We search 9 crystals that contain oxygen for one with a band gap of 4.662 eV, within 0.090 eV, and calculate the band gap with rSCAN in GPAW for one candidate at a time.

The candidates and their formation energies, known from earlier calculations, appear in the table.

| candidate | structure | formation energy (eV/atom) |
|---|---|---|
| TiO2 | rutile | −3.31 |
| YGaO3 | cubic perovskite | −2.72 |
| HfSeO | half-Heusler | −1.63 |
| Sc6Al2O | Fm-3m | −1.00 |
| ZrSeO | half-Heusler | −1.68 |
| ZrO2 | P4_2/nmc | −3.76 |
| TaAlO4 | P-4m2 | −2.99 |
| Si2GeSnO8 | Immm | −2.25 |
| AgPO3 | R3m | −1.33 |

For crystals that contain oxygen, earlier results show that the band gap mostly falls as the formation energy rises, with a higher formation energy giving a smaller band gap. This steers the search. The first candidate is Si2GeSnO8, and its band gap comes out at 3.364 eV. To bring the value up, we take TaAlO4, a crystal with a lower formation energy of −2.99 eV/atom. The result is 3.513 eV. The result is too low, so we move to a crystal with a lower formation energy: ZrO2, with −3.76 eV/atom. It gives 4.629 eV. With this result the crystal matches 4.662 eV, and the search stops after three runs.